# Determination of the share of Ba replaced by Sr at which BaLiP (P6_3/mmc) attains a given Grüneisen parameter

Calculations with PET-OMAD-S in UPET 0.3.1 are used to determine the share of Ba replaced by Sr at which the Grüneisen parameter of BaLiP (P6_3/mmc) equals 1.026, within 0.010. It is assumed that runs are possible at 0, 25, 50 and 75 % and at no other settings.

The search is begun at 50 %, where 1.058 is found. As the result lies too high and one run gives no direction, a second calculation is carried out at 0 %. It yields 1.504. A step in the opposite direction is required, and so 75 % is chosen. It yields 0.984. Between 50 % and 75 %, which are neighbours among the available settings, the result passes through 1.026. Neither value is within the tolerance, however. The setting 50 % comes closest, giving 1.058. If a straight line is drawn between the two results, the target is met at about 61 %.

The table below lists the runs described above, in the order in which they were performed.

<table>
<tr><th>share replaced (%)</th><th>Grüneisen parameter at 300 K</th></tr>
<tr><td>50</td><td>1.058</td></tr>
<tr><td>0</td><td>1.504</td></tr>
<tr><td>75</td><td>0.984</td></tr>
</table>